For MgSiAs2 (I-42d), I determine with PBEsol calculations in GPAW the thickness of a film with (110) faces at which the band gap comes to 0.85 eV within 0.02 eV. For this question I was limited to 6.3, 8.4, 10.5 and 12.6 Å.

A first calculation at 12.6 Å results in 0.94 eV. I began at an extreme of the setting range and obtained a value above the target. That left settings on one side only, and I continued with 10.5 Å, which yielded 0.90 eV. I continue in the same direction to 6.3 Å, as the previous step was too short. It gives 0.38 eV. With the target bracketed by 6.3 Å and 10.5 Å, I try 8.4 Å, which lies between the two, and find 0.86 eV. The result agrees with 0.85 eV within the tolerance, which concluded the search. In total I made four runs.